Calculations with PBEsol in VASP are used to find the biaxial strain in the (001) plane that brings the density of Na2Mn2SbAs (P4mm) to 4.729 g/cm³, within 0.009 g/cm³. Calculations can be done at -2.25, -1.5, -0.75 and 0 % and at no other setting.

The first run, at 0 %, gives 4.666 g/cm³. It is known that stretching a crystal usually lowers its density. With the current value too low, the search continues at -0.75 %, which yields 4.710 g/cm³. The last change went the right way without reaching the target. Continuing to -1.5 % gives 4.754 g/cm³. No available setting meets the target. The target of 4.729 g/cm³ falls between the results of the neighbours -1.5 % and -0.75 %, neither of which is close enough, and the nearer one is -0.75 % at 4.710 g/cm³. Linear interpolation places the target at about -1.07 %.

The runs discussed so far appear in the table below, in chronological order.

| strain (%) | density (g/cm³) |
|---|---|
| 0 | 4.666 |
| -0.75 | 4.710 |
| -1.5 | 4.754 |